## Exercise: a search through crystals that contain cadmium for a chosen shear modulus

We have 12 crystals that contain cadmium and want the one with a shear modulus of 21.12 GPa, allowing 1.00 GPa. The shear modulus is calculated with PET-OMAD-S in UPET for one candidate at a time. From earlier calculations we already know the volume per atom of every candidate. Here they are:

| candidate | volume per atom (Å³) |
|---|---|
| ZnCd3S4 (P-43m) | 23.25 |
| Mg4CdS5 (I-4m2) | 22.96 |
| ZnBeCdTe3 (P3m1) | 27.99 |
| HfCd (P4/nmm) | 20.67 |
| Cd4Te3S (P-43m) | 31.67 |
| TiZnCdSe4 (I-4) | 25.29 |
| Cd2PdPt (C2/m) | 16.82 |
| CaHfCd2Sn4 (P4/mmm) | 23.06 |
| CdAg2SnS4 (Pmn2_1) | 23.77 |
| CdPbAs2 (Aem2) | 29.53 |
| MgIn4CdTe8 (F-43m) | 32.47 |
| Mg2Cd6Se5S3 (R3m) | 20.82 |

For crystals that contain cadmium, a larger volume per atom mostly goes with a lower shear modulus, according to earlier results. This helps us decide which candidate to try. We start with CaHfCd2Sn4. Its shear modulus is 23.10 GPa. That is too high, so the next candidate should have a larger volume per atom: CdAg2SnS4, with 23.77 Å³. It gives 15.47 GPa. Too low. Next is ZnCd3S4, whose volume per atom is smaller, at 23.25 Å³. Its result is 21.18 GPa. This is within the tolerance, so this crystal is the one we were looking for.